Formation energy of CN (Pnnm) as a function of share of C replaced by Si

We look for the share of C replaced by Si that gives CN (Pnnm) a formation energy of 0.204 eV/atom, to within 0.040 eV/atom. Each run is an r2SCAN calculation in VASP 6.6.1. For this search, the available settings are 0, 25, 50, 75 and 100 %. Values in between cannot be calculated.

First try: 75 %. This gives -0.516 eV/atom. This falls short of the target. A single point cannot show the way. At 50 %, the second run gives -0.113 eV/atom. Draw a straight line through the last two results. It hits the target at about 30 %. We run the nearest setting, 25 %, and get 0.203 eV/atom. The result matches 0.204 eV/atom within the tolerance. We stop here.

Here are the runs, in the order in which they were carried out.

| share replaced (%) | formation energy (eV/atom) |
|---|---|
| 75 | -0.516 |
| 50 | -0.113 |
| 25 | 0.203 |